# Tuning the lattice parameter b of NiRuGe2 (P2_1) by pressure

The question is at which pressure the lattice parameter b of NiRuGe2 (P2_1) reaches 4.739 Å, within 0.006 Å. It is answered by calculations with PBE in CP2K. At settings other than 0, 4, 8 and 12 GPa, no runs could be done.

The first run, at 0 GPa, gives 4.857 Å. It is known that pressure usually shortens the lattice parameters. With the current value too high, the search therefore moves to 4 GPa, where the result is 4.811 Å.

By a linear estimate based on the last two runs, the target lies at about 10.3 GPa. The next run is therefore at 12 GPa, with the result 4.742 Å. Since this value satisfies the tolerance, the search terminates after three runs.